Which share of C replaced by Ge gives Sn3C5 (P-43m) a density of 5.76 g/cm³, within 0.06 g/cm³, is the question here, and calculations with LDA in CP2K 2026.2 settle it. Runs are available at 0, 40, 60, 80 and 100 % and at no other settings.

A first run at 40 % returns 6.31 g/cm³. We need a second point to find the direction, as the result is too high. At 80 %, the calculation yields 6.06 g/cm³.

The last step goes the right way but not far enough, so the next run moves further, to 100 %, and gives 5.77 g/cm³. With this result inside the tolerance, the search concludes.